**Finding the biaxial strain in the (001) plane at which HfO2 (rutile) reaches a set band gap**

For HfO2 (rutile), the band gap depends on the biaxial strain in the (001) plane. Runs with LDA in GPAW find the biaxial strain in the (001) plane that gives 3.77 eV, within 0.01 eV. The crystal structures were relaxed beforehand with PBE, a different method. Only the settings -2, -1, 0, +1 and +2 % can be computed.

Run 1 is at 0 %. It gives 3.70 eV.

This is too low. The direction is not yet known, so a second run is made at -1 %. It gives 3.77 eV. This is close enough. The search stops.